Our question is at what pressure the heat capacity at 300 K of Na (bcc) reaches 24.42 J/(K·mol of atoms), allowing a tolerance of 0.04 J/(K·mol of atoms). To answer it, we run calculations with PBEsol in Quantum ESPRESSO. Only 2, 4, 6 and 8 GPa are available as settings for the runs, and any answer must be chosen from among them.

A first run at 4 GPa gives us 24.94 J/(K·mol of atoms).

The value is above the target. Since one run does not show the direction, we try 2 GPa next and get 25.25 J/(K·mol of atoms).

The last two runs define a straight line that crosses the target at around 7.4 GPa. At 8 GPa, the closest setting to that, the result is 24.42 J/(K·mol of atoms).

The result lies within the tolerance, which means the search is finished. Reaching 24.42 J/(K·mol of atoms) took three runs.